The strain normal to the plane of Co2NiSiGe (P-6m2) as a function of biaxial strain in the (0001) plane: locating a target value

At which biaxial strain in the (0001) plane does Co2NiSiGe (P-6m2) reach a strain normal to the plane of −1.7 %, within 0.2 %? We determine this by SevenNet-l3i5 calculations with SevenNet 0.13.0. For this question, only the settings -3, -1.5, +1.5 and +3 % are open to us in the runs.

We start at −1.5 % and obtain 0.7 %. Known from physics: a crystal that is stretched in a plane usually gets thinner across it. With the current value too high, the search moves to +3 % and obtains −1.6 %. This lies within the tolerance around the target of −1.7 %, so the search ends after two runs.